For Si3Ge2SnC2 (Cmm2), the density should come to 4.74 g/cm³, within 0.02 g/cm³, and the task is to find the pressure that does this. Calculations are made with PET-OMat-S in UPET. The setup allows runs at 0, 2.5, 5 and 7.5 GPa, with no settings in between or beyond these.

I start at 7.5 GPa, which gives 4.95 g/cm³. So far the result is too high. It is known that pressure raises the density. That points to 2.5 GPa as the next setting, and it gives 4.74 g/cm³. This meets the target of 4.74 g/cm³ within the tolerance, which ends the search.